**What biaxial strain in the (001) plane gives ThB6 (Pm-3m) the wanted mean nearest-neighbour distance**

Question: at which biaxial strain in the (001) plane does the mean nearest-neighbour distance of ThB6 (Pm-3m) reach 1.833 Å, within 0.002 Å? I answer it with r2SCAN calculations in the unnamed plane-wave code. Runs are possible at -1.6, -0.8, 0, +0.8 and +1.6 % only, so I have to work with those points.

Starting point: 0 %, giving 1.823 Å. The value so far is too low. Since stretching a crystal usually moves its atoms apart, I moved to +1.6 %, which gives 1.842 Å. From a straight line through the last two runs the target should lie at about +0.84 %. At +0.8 %, the closest I can use, I get 1.832 Å. +0.8 % meets the target: 1.832 Å, after three runs.

All runs described above are listed below in the order I made them.

```json
[
  {"strain (%)": 0, "mean nearest-neighbour distance (Å)": 1.823},
  {"strain (%)": 1.6, "mean nearest-neighbour distance (Å)": 1.842},
  {"strain (%)": 0.8, "mean nearest-neighbour distance (Å)": 1.832}
]
```